## Searching crystals that contain gallium for a target band gap

Which of 8 crystals that contain gallium has a band gap of 1.57 eV, within 0.10 eV? The band gap is calculated with PBE in CP2K 2026.2, one candidate at a time. The crystal structures had been relaxed with PBEsol before these calculations. The table below gives the known mean atomic mass of each candidate.

```
candidate     structure  mean atomic mass (u)
Al3Ga5Sb6As2         Pm                 81.87
La2Al2GaAs         Imm2                 79.40
LuGaO3               R3                 58.54
GaBi             P4/nmm                139.35
Ga3SbAs2           P3m1                 80.13
Al2Ga2Se3S3          Cm                 52.65
Y2AlGaO6             Cm                 37.05
Li2Ga             P-62m                 27.87
```

Since earlier results for crystals that contain gallium show that those with a higher mean atomic mass mostly have a smaller band gap, the mean atomic mass of each candidate offered a guide to where its band gap would lie. La2Al2GaAs is calculated first. Its band gap is 0.00 eV. With the value too low, a candidate with a lower mean atomic mass follows. Y2AlGaO6, whose mean atomic mass is 37.05 u, gives 3.92 eV. According to a straight line through the last two results, a mean atomic mass of about 62.44 u should meet the target. The closest of the remaining crystals is LuGaO3, with 58.54 u, which gives 3.18 eV. The search stops without a match. Based on the values obtained so far, a suitable crystal would need a mean atomic mass from 58.54 u to 79.40 u, and no remaining candidate has one in that range. Of the crystals computed, La2Al2GaAs came nearest, with 0.00 eV.